### TaNbN2 (P-6): determination of the share of Nb replaced by V required for a specified mean nearest-neighbour distance

At what share of Nb replaced by V does TaNbN2 (P-6) have a mean nearest-neighbour distance of 2.0441 Å, within 0.0020 Å? This is determined by calculation, using PBE in Quantum ESPRESSO 7.5. For this study, calculations are possible at 0, 33.3, 66.7 and 100 % and at no other setting.

The first run, at 0 %, gives 2.0875 Å.

Because the first setting was at the edge of the range and its value was too high, the remaining settings all lie in one direction. 33.3 % follows and returns 2.0742 Å.

The step helped but did not go far enough. The next run, at 66.7 %, gives 2.0600 Å.

That was in the right direction but short of the target. Going further, to 100 %, gives 2.0454 Å.

That lies within tolerance, and no further runs are needed.